At which biaxial strain in the (001) plane does the volume per atom of TiTaW6 (Pmmm) come to 16.524 Å³, within 0.020 Å³? Calculations with EAM in LAMMPS 22 Jul 2025 give the answer. Calculations are available only at the following settings: -0.8, 0, +0.8 and +1.6 %.

The first run, at +0.8 %, gives 16.369 Å³.

Given that the value is too low and that stretching a crystal usually gives it more volume, the appropriate next setting is +1.6 %. It yields 16.516 Å³.

Since this is within the tolerance, the search is complete.